Finding the biaxial strain in the (001) plane that gives Ti2SiGe (P2/m) a chosen volume per atom

The question for Ti2SiGe (P2/m) is at which biaxial strain in the (001) plane its volume per atom reaches 14.7 Å³, within 0.1 Å³. We answer it with PET-OMAD-S calculations in UPET 0.3.1. We cannot choose the setting freely, because runs are possible only at -1.5, 0, +1.5 and +3 %.

A first calculation at +3 % yields 15.4 Å³. As stretching a crystal usually gives it more volume, and the present value is too high, the search moves towards 0 %. With this setting we obtain 14.8 Å³. The search ends here after two runs. At 0 % the value is 14.8 Å³, which meets the target.